Setting the density of Ga2AsP (R3m) through the choice of strain along [11-20] under uniaxial stress

The aim is the strain along [11-20] under uniaxial stress that brings the density of Ga2AsP (R3m) to 4.373 g/cm³, within 0.004 g/cm³. Calculations with GFN1-xTB in tblite answer this. Runs exist for -2, -1, 0, +1 and +2 % and for no other setting.

A first run at 0 % gives 4.398 g/cm³.
Because stretching a crystal usually lowers its density, a value that is too high calls for +2 %. This gives 4.356 g/cm³.
A linear estimate from the last two runs puts the target at about +1.2 %. The nearest setting available is +1 %, which gives 4.375 g/cm³.
This lies within tolerance, so the search stops after three runs.